Selection of a crystal with a chosen band gap from crystals that contain tellurium

Which of 9 crystals that contain tellurium has a band gap of 0.399 eV, within 0.040 eV? The band gap is calculated with rVV10 in Quantum ESPRESSO 7.5, one candidate at a time. The structures used here are those obtained by relaxation with PBEsol. For all candidates, the mean atomic mass is known in advance. The values are as follows.

```
candidate         mean atomic mass (u)
Hg4SnTeS4 (R3m)                 117.69
BiTeS (C2/m)                    122.88
Cd3HgTe3S (P3m1)                119.08
Zn4Te3Se (P-4m2)                 90.41
WSnTe8 (P422)                   132.33
Ge4SnTeS4 (R3m)                  66.51
SnPb4TeS4 (R3m)                 120.33
Cd4Te3Se (P-4m2)                113.93
Be4Te3Se (P-4m2)                 62.23
```

In earlier results for crystals that contain tellurium, the mean atomic mass and the band gap mostly move in opposite directions: a higher mean atomic mass comes with a smaller band gap. The search uses this. For the first candidate, Hg4SnTeS4, the calculated band gap is 0.000 eV. A value below the target calls for a lower mean atomic mass. The choice is Zn4Te3Se, whose mean atomic mass is 90.41 u, and its result is 0.977 eV. By a linear estimate from the last two results, the target corresponds to a mean atomic mass near 106.55 u. Cd4Te3Se, with 113.93 u, is the closest remaining candidate and gives 0.388 eV. The search is complete. This crystal is the one that was looked for.